You want to know what share of Hg replaced by Pb brings the lattice parameter a of HgS (zinc blende) to 6.587 Å, give or take 0.030 Å. I find out with r2SCAN in the unnamed plane-wave code. Keep in mind that the setup allows 0, 25, 50, 75 and 100 % and nothing else.

Starting at 75 %, I get a value of 6.429 Å. The value is too low. With only one run I cannot tell the direction, so I try 50 % next and get 6.256 Å. A straight line through the last two results points to about 98 %. I run 100 %, the closest setting available, and it gives 6.602 Å. It falls within the tolerance, which ends the search after three runs.